Among 14 point defects in crystals that contain nickel, one with a maximum gap near the Fermi level of 2.03 eV is sought, within 0.07 eV. The maximum gap near the Fermi level comes from r2SCAN runs in the unnamed plane-wave code, one candidate after the other.

From earlier calculations, the distance to the site's neighbours is known for every candidate:

```
candidate    crystal structure                             defect  mean distance to neighbours (Å)
MnNiHO3                 Cmc2_1         Au-doped, cell of 24 atoms                            2.154
NiO                       R-3m         Si-doped, cell of 64 atoms                            2.150
NiCN2                     Cmcm          O-doped, cell of 32 atoms                            1.208
NiSnF6                     R-3         Pt-doped, cell of 32 atoms                            1.956
MnNiF6                     R-3         Ti-doped, cell of 32 atoms                            1.867
Na2NiO2                   Immm         Au-doped, cell of 35 atoms                            2.154
Rb4Ni3Pd3S8                 C2         Ga-doped, cell of 36 atoms                            2.339
TiNiO3                     R-3         Nb-doped, cell of 40 atoms                            2.010
Ti2MnNiO6                   R3         Cu-doped, cell of 40 atoms                            2.133
NiBr2                        –  Te-doped, sheet, cell of 36 atoms                            2.614
BaNi2As2O8                 R-3         Ge-doped, cell of 52 atoms                            1.766
Ni2SiO4                 spinel          F-doped, cell of 28 atoms                            1.595
ZrHf2Ni4Sb4              I-42m         Rh-doped, cell of 44 atoms                            2.662
MgTiNi2Sb2               I-42d                           12.5% Te                            2.839
```

Earlier results for point defects in crystals that contain nickel suggest that a larger distance to the site's neighbours usually comes with a smaller maximum gap near the Fermi level. The search uses this. The first candidate is Ge-doped BaNi2As2O8, with a maximum gap near the Fermi level of 2.43 eV. The result exceeds the target, so a crystal with a larger distance to the site's neighbours follows. Nb-doped TiNiO3, with 2.010 Å, gives 2.03 eV. The result lies within the tolerance, so this is the crystal being sought.